Screening crystals of space group Cmmm for a given Young's modulus

We have 9 crystals of space group Cmmm and want one with a Young's modulus of 144.84 GPa, give or take 8.00 GPa. The Young's modulus is calculated with SevenNet-l3i5, using SevenNet, for one crystal at a time. Earlier calculations provide the mean nearest-neighbour distance for all candidates, listed here.

| candidate | mean nearest-neighbour distance (Å) |
|---|---|
| ThLaPt4Si4 | 2.61 |
| RuGeO4 | 1.94 |
| TaNb | 2.87 |
| ZrTi2C | 2.15 |
| Al8CoCuRh2Ru4 | 2.57 |
| Sc2AlInN4 | 2.18 |
| ZrNb3O8 | 2.19 |
| Mn2InB2 | 2.10 |
| NbPO4 | 1.78 |

For crystals of space group Cmmm, earlier results give a useful rule: the mean nearest-neighbour distance and the Young's modulus mostly move in opposite directions, so a larger mean nearest-neighbour distance points to a lower Young's modulus. We let this guide the search.

We begin with NbPO4, which gives 270.39 GPa. To bring the result down, we pick a crystal with a larger mean nearest-neighbour distance, namely ZrNb3O8 at 2.19 Å. The calculation gives 147.77 GPa. This result agrees with 144.84 GPa within the tolerance, and the search ends with this crystal after two runs.